Finding the thickness of a film with (11-20) faces that gives MgGeN2 (P3m1) a wanted ionisation energy

We want the ionisation energy of MgGeN2 (P3m1) to come to 5.08 eV, within 0.02 eV, by changing the thickness of a film with (11-20) faces. Calculations with PBEsol in the unnamed code show when it does. Keep in mind that runs can be done at 6.4, 9.6, 12.8 and 16 Å and nowhere in between.

At 12.8 Å, the first result is 4.71 eV. The result lies below the target. A second run at 16 Å shows which way to go: it gives 4.65 eV.

That step went the wrong way, so we try 9.6 Å, on the other side. It gives 4.84 eV. The result moved toward the target but did not reach it. Going further, to 6.4 Å, gives 5.08 eV. So the answer is 6.4 Å, where the result is 5.08 eV. That took four runs.